Looking through crystals of space group C2/c that contain oxygen for a target band gap

This search goes through 12 crystals of space group C2/c that contain oxygen, calculating one band gap at a time with r2SCAN in VASP, until one comes within 0.200 eV of 3.668 eV. The crystal structures were relaxed beforehand with PBEsol, a different method from the one used for these calculations.

For every candidate, the mean atomic mass is already known. It is given in the following table.

| candidate | mean atomic mass (u) |
|---|---|
| SnO2 | 50.24 |
| LuNbO4 | 55.31 |
| ScCuW2O8 | 50.35 |
| InCuO | 64.79 |
| InAgO | 79.56 |
| LiTaGeO5 | 42.56 |
| Li2CO3 | 12.31 |
| ZnGeO3 | 37.20 |
| AlCuW2O8 | 48.85 |
| LaScHf2O7 | 59.35 |
| NaAlSi2O6 | 20.21 |
| Zr3HfO8 | 48.35 |

In earlier results for crystals of space group C2/c that contain oxygen, the mean atomic mass and the band gap mostly move in opposite directions, so a higher mean atomic mass points to a smaller band gap. This guides the choice.

1. For InAgO, the first candidate, the calculated band gap is 0.000 eV.
2. Too low. The next choice is SnO2, with a lower mean atomic mass of 50.24 u, and it yields 1.181 eV.
3. Since the result is below the target, we look for a lower mean atomic mass. ZnGeO3, at 37.20 u, gives 2.454 eV.
4. From a linear estimate, a mean atomic mass of about 24.76 u should hit the target. Of the remaining crystals, NaAlSi2O6 is closest at 20.21 u, and its result is 6.231 eV.

After four runs, the search ends without a match. From the results so far and the rule that guided the search, the crystal we are looking for should have a mean atomic mass between 20.21 u and 37.20 u. However, none of the untried candidates falls in that range. The closest result was that of ZnGeO3, at 2.454 eV.